Among 9 crystals of four elements, the search is for a crystal with a bulk modulus of 58.1 GPa, within 8.0 GPa, and the candidates are taken one by one and calculated with PET-OMat-S using UPET. Earlier calculations have already provided the volume per atom for every candidate, and these values are collected below.

| candidate | structure | volume per atom (Å³) |
|---|---|---|
| Zr2VIr3Si3 | Amm2 | 15.47 |
| ScFe2BiO6 | R3 | 12.10 |
| HfTiVN3 | I4mm | 10.24 |
| Co2AuBiO4 | C2/m | 12.32 |
| Ta2W3CN4 | Amm2 | 10.65 |
| Ga2InSbAs2 | I-4m2 | 27.79 |
| AlIn5As3P3 | Cm | 26.93 |
| Zr3Hf2CN4 | I4mm | 12.13 |
| GdErV2O8 | I-4m2 | 13.84 |

For crystals of four elements, earlier results indicate that a larger volume per atom mostly comes with a lower bulk modulus. This relation is used to direct the search.

For the first candidate, ScFe2BiO6, the result is 137.3 GPa.

With the value too high, the next choice is Zr2VIr3Si3, which has a larger volume per atom of 15.47 Å³ and gives 198.4 GPa.

With Zr2VIr3Si3, the result moves away from the target rather than towards it, indicating that the volume per atom is not the whole story. The search continues with the remaining candidates. With the value too high, the next choice is AlIn5As3P3, which has a larger volume per atom of 26.93 Å³ and gives 55.8 GPa.

This is accordingly the crystal that the search set out to find.